Finding the pressure that gives TiPdGe (half-Heusler) a chosen volume per atom

The task is to find the pressure at which TiPdGe (half-Heusler) has a volume per atom of 16.1 Å³, to within 0.1 Å³. The calculations use PET-OMat-S+D3(BJ) in UPET. Only the following settings are available for runs: 0, 5, 10 and 20 GPa.

The first run, at 0 GPa, gives 17.0 Å³. Our current result is too high. We know that pressure lowers the volume per atom, and this tells us to move to 10 GPa. There the value is 16.1 Å³. We have reached the target of 16.1 Å³ within the tolerance, which ends the search.